## Finding the right biaxial strain in the (001) plane for the density of In3SbAsP (Imm2)

You wanted to know what biaxial strain in the (001) plane brings the density of In3SbAsP (Imm2) to 5.238 g/cm³, give or take 0.005 g/cm³. I ran PBE calculations in GPAW 26.7.0 to find out. The set-up only allows runs at -0.75, 0, +0.75 and +1.5 %, so I can't check any intermediate values.

At 0 %, the starting point, the result was 5.203 g/cm³.

So far the value had come out too low. As stretching a crystal usually lowers its density, the sensible next step was −0.75 %, and that run gave 5.240 g/cm³.

That falls within the tolerance, so no further runs were needed.